This section looks for the biaxial strain in the (0001) plane at which the volume per atom of TiTa2Nb3N6 (P3m1) comes to 10.773 Å³ (to within 0.030 Å³). The calculations use PBEsol in VASP. A run may be requested at -1.6, -0.8, 0, +0.8 and +1.6 %, but not at any other setting.

We begin at 0 %, which gives 10.472 Å³. The current value is too low. It is known that stretching a crystal usually gives it more volume, so the appropriate next step is +1.6 %, for which the value is 10.754 Å³. This is within the tolerance of the target, and the search is complete.